Which of 15 crystals that contain indium has a band gap of 2.658 eV, within 0.100 eV? The band gap is calculated for one candidate at a time with PBEsol0 in the unnamed code. Each crystal structure had been relaxed with PBE beforehand. The candidates and their known mean atomic masses are as follows.

```
candidate	mean atomic mass (u)
Al3InN4 (Pm)	31.5
Sc5InN6 (P2/m)	35.3
In2SiGeO7 (Cm)	40.2
InAs (zinc blende)	94.9
In2MoO6 (P4_2/mnm)	46.8
In3AsP2 (I-4m2)	80.2
Ga3InN4 (Pm)	47.5
In5As3P2 (Imm2)	86.1
Ga3InN4 (Amm2)	47.5
ScGaInN3 (C2/c)	45.3
InAu7O4 (C2/m)	129.8
Sc2AlInN4 (Cm)	36.0
Ga3InP4 (Amm2)	56.0
ScAl2InO6 (P2_1/c)	31.0
Sc4InN5 (C2/m)	36.5
```

Previous work on crystals that contain indium shows that their mean atomic masses and band gaps mostly move in opposite directions, which guides the selection. Starting with In2SiGeO7, we obtain a band gap of 4.618 eV. The last value is too high. A higher mean atomic mass points to In5As3P2, at 86.1 u, which gives 0.928 eV. A straight line through the last two results puts the target at a mean atomic mass of about 64.6 u. Of the remaining candidates, Ga3InP4 comes nearest, with 56.0 u, and it gives 2.343 eV. This is too low, so a crystal with a lower mean atomic mass is next: Ga3InN4 (Pm), with 47.5 u. It gives 2.611 eV. This result lies within the tolerance, which identifies the crystal being searched for.